Screening films with (110) faces for a target ionisation energy

The aim is to find which of 13 films with (110) faces has an ionisation energy of 4.24 eV, within 0.10 eV. The ionisation energy is calculated with LDA in CP2K, one candidate at a time. Structural relaxation preceded these calculations and was done with PBE.

From earlier calculations, the candidates have the following band gaps.

| candidate | crystal structure | film | band gap (eV) |
|---|---|---|---|
| In2SbP(110) | – | 8 Å, Sb at the surface | 0.534 |
| MgZnTe2(110) | Pmc2_1 | 7.8 Å | 2.017 |
| Y2Sc2InN5(110) | I4/mmm | 4.8 Å | 0.961 |
| In2PN(110) | – | 8 Å, N at the surface | 0.183 |
| InP(110) | – | 8 Å, P at the surface | 1.099 |
| SiC(110) | zinc blende | 6.2 Å, H-capped | 2.505 |
| BN(110) | zinc blende | 9.0 Å | 2.182 |
| GaCuSe2(110) | I-42d | 4.0 Å | 1.717 |
| ScN(110) | rock salt | 9.6 Å | 0.375 |
| Sc2AlN3(110) | I4/mmm | 11.0 Å | 0.600 |
| ZnO(110) | zinc blende | 4.9 Å | 1.512 |
| NaAlAsI(110) | Fmmm | 11.7 Å | 0.564 |
| SiGe(110) | zinc blende | 15.9 Å, H-capped | 0.903 |

Earlier results for films with (110) faces show that those with a larger band gap mostly have a higher ionisation energy, which guides the choice. The first candidate is GaCuSe2(110), with an ionisation energy of 5.70 eV. The value is above the target. A candidate with a smaller band gap, Sc2AlN3(110) at 0.600 eV, gives 4.01 eV. Linear estimation from the last two results suggests a band gap near 0.752 eV. Among the remaining crystals, SiGe(110) with 0.903 eV is closest and gives 4.28 eV. This crystal satisfies the target within tolerance and is the one sought.